# Finding the biaxial strain in the (001) plane at which ZrTiPb2O6 (P4mm) reaches a target mean nearest-neighbour distance

This part of the report searches for the biaxial strain in the (001) plane that gives ZrTiPb2O6 (P4mm) a mean nearest-neighbour distance of 2.094 Å, within 0.001 Å, based on calculations with optB88-vdW in CP2K 2026.2. Only the settings 0, +0.5, +1 and +1.5 % were available for the runs.

A first run was made at +1 % and gave 2.104 Å. It is known that stretching a crystal usually moves its atoms apart. As the current value was too high, this pointed towards 0 %, and that run returned 2.094 Å. This is close enough to the target of 2.094 Å, so the search ended after two runs.